Cu2SiS3 (Cmc2_1): finding the biaxial strain in the (010) plane that gives a chosen band gap

For Cu2SiS3 (Cmc2_1), the band gap depends on the biaxial strain in the (010) plane. Runs with PBEsol in the unnamed plane-wave code are used to find where it equals 1.02 eV, within 0.01 eV. Runs are possible at 0, +0.75, +1.5 and +2.25 % and at no other setting.

We begin at +0.75 %. The result is 1.17 eV. This is too high. One run does not show which way to go, so a second run follows at +2.25 %. It gives 1.02 eV. The result falls within the tolerance around the target. The search is complete after two runs.